# A target band gap among crystals that contain germanium

The question is which of 10 crystals that contain germanium has a band gap of 0.74 eV, to within 0.02 eV. Candidates are calculated one after the other with PBEsol in FLEUR. Before these calculations, all structures had been relaxed with rev-vdW-DF2. The mean atomic mass is already known for every candidate. The table below lists it.

| candidate | structure | mean atomic mass (u) |
|---|---|---|
| ZnGe2SnO4 | I4mm | 49.17 |
| Ge8Te2Se3S3 | Pm | 73.08 |
| CdGe2SnO4 | I4mm | 55.05 |
| GeSnO2 | P4/nmm | 55.83 |
| Ge2Sn2TeSe2S | Pm | 87.54 |
| Sc2Ge2Te5 | P-3m1 | 97.02 |
| GaGe2SbTe5 | P3m1 | 108.30 |
| GeS | Pnma | 52.34 |
| Ge2Sn2TeS3 | Pm | 75.81 |
| Sc2GeSb2Te7 | P-3m1 | 108.27 |

Earlier work on crystals that contain germanium links the mean atomic mass to the band gap inversely. Where the mean atomic mass is higher, the band gap mostly falls. This guides the selection. For the first candidate, GaGe2SbTe5, the band gap is 0.00 eV. Since the result is too low, a candidate with a lower mean atomic mass is chosen. ZnGe2SnO4 has a mean atomic mass of 49.17 u and gives 0.75 eV. This crystal is therefore the one sought, and the search ends.